Using r2SCAN in GPAW 26.7.0, we look for the strain along [001] under uniaxial stress at which the band gap of ScTaO4 (P2/c) equals 4.67 eV to within 0.01 eV. Keep in mind that calculations are available only at -1.5, 0, +1.5 and +3 %, so the answer has to be one of these settings.

Starting at 0 %, we find 4.62 eV. Too low. To learn which direction helps, we make a second run at +3 % and obtain 4.47 eV. A linear estimate from the last two points puts the target near −1.0 %. We take the closest setting, −1.5 %, and obtain 4.67 eV. This meets the target of 4.67 eV within the tolerance, so no further runs are needed.

Below, the runs described above are listed in the order in which they were carried out.

| strain (%) | band gap (eV) |
|---|---|
| 0 | 4.62 |
| 3 | 4.47 |
| −1.5 | 4.67 |